Target: a volume per atom of 16.14 Å³ for Na2CaOF2 (P4/mmm), to within 0.01 Å³. Variable: strain along [001] under uniaxial stress. Calculations: PET-MAD-S 1.6+D3(BJ), UPET 0.3.1. Calculations are available only at -0.5, 0, +0.5 and +1 %.

The search begins at +1 % with a result of 16.25 Å³. The result is too high. The next setting, +0.5 %, was taken on the side indicated by the fact that stretching a crystal usually gives it more volume. It gave 16.19 Å³. By a linear estimate from the two latest runs, the target lies at about +0.08 %. The run is made at 0 %, the nearest possible setting, and gives 16.14 Å³. This is within the tolerance of the target, and the search ends.